PBE calculations in VASP are used to find the biaxial strain in the (111) plane at which the mean nearest-neighbour distance of Ti3Ir (Pm-3n) equals 2.5684 Å to within 0.0020 Å. Runs are available at -3, -2, -1 and 0 % and at no other settings.

We begin at −3 % and obtain 2.5451 Å. The value obtained so far is too low. Since stretching a crystal usually moves its atoms apart, the next run uses −1 %, which gives 2.5676 Å. That is within the tolerance, and the search stops here, after two runs in total.